Task: find the thickness of a hydrogen-capped film with (11-20) faces at which the minimum direct gap of SiC (wurtzite) reached 2.943 eV, within 0.040 eV. Calculations were run with PBEsol in SIESTA. Structures used here came from an earlier relaxation with r2SCAN. Runs were possible only at 4.6, 6.2, 7.7 and 9.2 Å.

The series began at 4.6 Å, with a result of 3.580 eV. The first run had used a setting at one end of the range, and its result was too high. Only settings on one side were left, so 6.2 Å came next. It gave 3.299 eV.

The last step went the right way but not far enough, so the next run was at 7.7 Å, further on. It gave 2.921 eV. The run at 7.7 Å gave 2.921 eV, which met the target of 2.943 eV. This took three runs.